**Matching a wanted volume per atom within crystals that contain selenium**

We search 17 crystals that contain selenium for a volume per atom of 34.66 Å³, within 0.60 Å³, calculating one candidate at a time with PET-MAD-S 1.6 in UPET 0.3.1.

Each candidate's mean atomic mass is already available, as listed here.

| candidate | mean atomic mass (u) |
|---|---|
| Cd3Te2Se (P-3m1) | 112 |
| Pb4Se3S (Imma) | 137 |
| KTe2Se6 (R-3m) | 85 |
| NaMoSe3 (cubic perovskite) | 71 |
| BaYSe2F (P4/mmm) | 81 |
| GaIn2Cu3Se3S3 (P31m) | 69 |
| Ga2Se3 (Imm2) | 75 |
| CdHg4Te4Se (P1) | 150 |
| TiPbSe3 (cubic perovskite) | 98 |
| Ge6Te2SeS3 (C2/m) | 72 |
| Ga2TeSe (Pbcm) | 87 |
| Hg2PbTeSe2 (Immm) | 149 |
| Zn6TeSe2S3 (P3m1) | 65 |
| Cu2SiSeS2 (Imm2) | 50 |
| Cd2TeSe (P4/nmm) | 108 |
| GeSb2Te2Se2 (R3m) | 104 |
| Ba2SrSeO6 (Fm-3m) | 54 |

The choice of candidate follows a pattern seen earlier for crystals that contain selenium. Where the mean atomic mass is higher, the volume per atom is mostly larger as well. We begin with Cu2SiSeS2. Its volume per atom comes out as 18.54 Å³. Since the value falls short of the target, CdHg4Te4Se follows, with a higher mean atomic mass of 150 u. It yields 34.22 Å³. This result lies within the tolerance, which identifies the crystal being searched for.